The shear strain between [100] and [001] that gives CuAg2Mo2 (I4mm) a chosen mean nearest-neighbour distance

The task is to find the shear strain between [100] and [001] that brings the mean nearest-neighbour distance of CuAg2Mo2 (I4mm) to 2.666 Å, within 0.002 Å. Each run uses SevenNet-l3i5 in SevenNet. Only the settings 0, +2.25, +4.5 and +6.75 % are available for this search.

A first run at 0 % returns 2.692 Å. The first result, from a setting at the end of the range, lies above the target. The remaining settings all lie on one side, and the search picks +2.25 % from them. This run returns 2.679 Å.

A straight line through the last two runs reaches the target at about +4.5 %. The nearest available setting is +4.5 %, and it gives 2.665 Å. This result is close enough to 2.666 Å, and the search ends after three runs.

For reference, the table lists each run in the order in which it was performed.

```
strain (%)  mean nearest-neighbour distance (Å)
0                                         2.692
2.25                                      2.679
4.5                                       2.665
```